Among 11 crystals that contain magnesium, one with an effective hole mass of 0.415 mₑ (tolerance 0.040 mₑ) is sought. The effective hole mass is calculated candidate by candidate using PBE in Quantum ESPRESSO 7.5.

Each candidate's band gap is already known from earlier work and is given in the table below.

```
candidate   structure  band gap (eV)
MgZn2Hg3S6       P3m1          0.319
MgZnTe2         P-4m2          1.491
Mg4ZnSe5         C2/m          1.011
Mg2ZnCdO4         R3m          1.382
Mg3ZnSe4        P-43m          2.078
MgZn2CdO4          Cm          0.815
CaMgTeSe          R3m          1.866
MgMnTe2           R3m          0.636
YMg2VO6            Cc          2.220
Mg4CdS5           R3m          2.234
MgZn4S5           R3m          2.163
```

Earlier results for crystals that contain magnesium show that those with a larger band gap mostly have a larger effective hole mass, which guides the choice of candidate.

1. The search starts with MgZn4S5, which gives 0.474 mₑ.
2. Too high, so Mg3ZnSe4 is chosen next for its smaller band gap of 2.078 eV. Its result is 0.431 mₑ.

This is the crystal that matches 0.415 mₑ, so the search finishes here.